This search looks for a crystal among 12 crystals of two elements whose maximum zone-centre phonon frequency without LO shift comes to 326.2 cm⁻¹, to within 10.0 cm⁻¹. Each is calculated in turn with r2SCAN in VASP. For each candidate, volume per atom is already known from earlier calculations:

| candidate | structure | volume per atom (Å³) |
|---|---|---|
| MnCd | CsCl type | 18.25 |
| Ni2Si | antifluorite | 12.15 |
| TaAg3 | Cu3Au type | 17.64 |
| MgTe | R3m | 33.73 |
| Mg2Ni | antifluorite | 18.74 |
| AlAs | zinc blende | 22.86 |
| VB2 | P6/mmm | 7.77 |
| CoS | NiAs type | 12.32 |
| ZnTe | zinc blende | 28.59 |
| CaTe | rock salt | 32.61 |
| MgF2 | rutile | 10.73 |
| Th2Ag | I4/mcm | 28.07 |

The choice follows a trend seen before in crystals of two elements. A larger volume per atom there mostly means a lower maximum zone-centre phonon frequency without LO shift. Mg2Ni is run first and gives 275.9 cm⁻¹. This lies below the target. A crystal with a smaller volume per atom is tried next: TaAg3, at 17.64 Å³. The result is 134.1 cm⁻¹. TaAg3 moves away from the target despite its volume per atom. The rule of thumb is only rough. Result too low. Next candidate MgF2, volume per atom 10.73 Å³, smaller than before. Result 525.7 cm⁻¹. The last two points, joined by a straight line, reach the target at volume per atom ≈ 14.25 Å³. Next CoS (12.32 Å³): 326.5 cm⁻¹. That matches the target of 326.2 cm⁻¹, so this crystal is the answer. Search closed after four runs.